Our question concerns GaAs (zinc blende): for which thickness of a film with (110) faces is its band gap equal to 1.35 eV, within a tolerance of 0.01 eV? We answer it by calculation, using GPAW 26.7.0 with HSE06@PBE. Before these calculations were made, the structures were relaxed with PBEsol. In the present case, a calculation can be run at 6, 10.1, 14.1 and 18.1 Å only.

To begin with, we try 10.1 Å, and the result is 1.31 eV. We are below the target, and from one result we cannot yet tell the direction. We therefore calculate at 6 Å as well, with the result 0.76 eV.

The change went the wrong way. A run on the other side, at 18.1 Å, yields 1.44 eV. Since the results at 10.1 Å and 18.1 Å enclose the target, the next run is at 14.1 Å, between the two. The result is 1.34 eV. The value agrees with the target of 1.35 eV within the tolerance, which concludes the search after four runs.